**A crystal with a chosen Debye temperature among crystals that contain sulfur**

Which of 12 crystals that contain sulfur has a Debye temperature of 353.47 K, within 6.00 K? The Debye temperature was calculated with HSE06 in the unnamed code, one candidate at a time. The mean atomic mass of every candidate is already known and is listed below.

| candidate | structure | mean atomic mass (u) |
|---|---|---|
| ZnS | wurtzite | 48.7 |
| ZnGa2CdCu2S6 | P1 | 53.1 |
| ScAgS2 | P3m1 | 54.2 |
| NaCdAgSiS4 | I-4 | 49.9 |
| La4TeSO4 | Cmmm | 77.9 |
| MgCdS2 | P-4m2 | 50.2 |
| AgGaS2 | P3m1 | 60.4 |
| Ga4Cu2P2SeS3 | C2 | 53.6 |
| CdPb3S4 | Pm-3m | 107.8 |
| Ga2CuPS2 | I-4m2 | 49.7 |
| CdPbS2 | C2/m | 95.9 |
| Mg2Cd2TeS3 | Cm | 62.2 |

For crystals that contain sulfur, previous calculations suggest a simple rule: where the mean atomic mass is higher, the Debye temperature is mostly lower. The next candidate is picked accordingly.

1. The search begins with AgGaS2, which gives 220.55 K.
2. Since the value is too low, the next candidate should have a lower mean atomic mass. That is ZnS, at 48.7 u, and it yields 355.61 K.

That matches the target of 353.47 K, and the search ends with this crystal.